Si11Sn (P-4m2): matching a target maximum zone-centre phonon frequency without LO shift through the biaxial strain in the (001) plane

Our goal was a maximum zone-centre phonon frequency without LO shift of 466 cm⁻¹, within 1 cm⁻¹, for Si11Sn (P-4m2). The question was which biaxial strain in the (001) plane gave this, and we found out by calculation with PBEsol in GPAW 26.7.0. We could only run calculations at 0, +1, +2 and +3 %, so we limited the search to these settings.

We started at +2 % and got 474 cm⁻¹. Too high. One run did not tell us the direction, so we made a second one at +3 % and got 467 cm⁻¹. The value lay within the tolerance, and the search was complete after two runs.